Our aim is to find the share of In replaced by Al at which GaInAs2 (P3m1) has a density of 4.833 g/cm³, within 0.050 g/cm³. To this end we carry out a series of PBEsol calculations in the unnamed plane-wave code. The calculations, however, can be carried out only at 0, 33.3, 66.7 and 100 %, so any answer has to come from among these settings.

We begin at 100 %, where the calculation yields 4.499 g/cm³. A value that is too low at an end of the range tells us which way to go, since settings exist on one side only. The next step is 33.3 %, and this run gives 5.186 g/cm³. Fitting a straight line to the last two points, we expect the target at about 68 %, so the next run is at 66.7 %, the nearest available setting. It yields 4.863 g/cm³. Since this is within the tolerance of the target, the search ends at this point.